Finding the biaxial strain in the (100) plane at which NbGaPb2O6 (P4/mmm) reaches the wanted band gap

I search for the biaxial strain in the (100) plane that gives NbGaPb2O6 (P4/mmm) a band gap of 2.74 eV, within 0.01 eV. The runs use HSE06@PBE in GPAW 26.7.0. The geometries are those relaxed with PBEsol, a separate step with another method. Keep in mind that the setup allows -0.5, 0, +0.5 and +1 % and nothing else.

I start at 0 % and get 2.71 eV. That is too low, and one run does not tell me which way to go, so I make a second run at +1 %. It gives 2.81 eV.

From the last two runs, a linear estimate gives about +0.30 %. The nearest available setting is +0.5 %, and there I get 2.76 eV. Although 2.74 eV falls between the results for the neighbouring settings 0 % and +0.5 %, neither of them comes within the tolerance, so the search ends without a match. Of the two, +0.5 % comes closest with 2.76 eV, and interpolating linearly between them puts the target near +0.30 %.